A crystal with a set effective hole mass among crystals that contain magnesium

Looking among 9 crystals that contain magnesium for an effective hole mass of 0.68 mₑ within 0.03 mₑ. Effective hole mass is calculated for one candidate at a time, with LDA in VASP 6.6.1.

From earlier calculations, the candidates have the following band gaps.

| candidate | band gap (eV) |
|---|---|
| MgWPb2O6 (Fm-3m) | 2.29 |
| MgZn3Cd2Se6 (P31m) | 1.00 |
| Mg3Cd5Te6Se2 (R3m) | 0.54 |
| Mg6Te3SeS2 (Cm) | 2.00 |
| Mg2SiO4 (P-3m1) | 4.90 |
| MgZnCd4Se5S (Pm) | 0.80 |
| Mg4ZnCdO6 (P2/m) | 2.64 |
| CaMg2Bi2 (P-3m1) | 0.60 |
| MgSi2O4 (Imma) | 1.26 |

The choice is guided by earlier results for crystals that contain magnesium: where the band gap is larger, the effective hole mass is mostly larger.

MgZnCd4Se5S first: 0.22 mₑ. The value lies below the target, and a candidate with a larger band gap is taken: MgSi2O4 (1.26 eV), which gives 0.66 mₑ. That meets the target. The search ends with this crystal after two runs.